It was to be found at which biaxial strain in the (001) plane the basal-plane Drude plasma energy of WSi2 (I4/mmm) comes to 2.69 eV, within 0.01 eV. For this, calculations were run with r2SCAN in the unnamed code. Runs can only be carried out at the following settings: -2.25, -1.5, -0.75 and 0 %.

The first run, at 0 %, gave 2.61 eV. Since the first run already used an extreme setting and its value came out too low, the search could only continue in one direction. The next run was made at −0.75 %, which gave 2.67 eV. The direction was right but the step too short, so the search went on to −1.5 %, which gave 2.74 eV. No setting was found that meets the tolerance. The target of 2.69 eV lies between the results for the neighbouring settings −1.5 % and −0.75 %, but neither is close enough. The closest is −0.75 %, with 2.67 eV. A straight line between the two results reaches the target at about −0.96 %.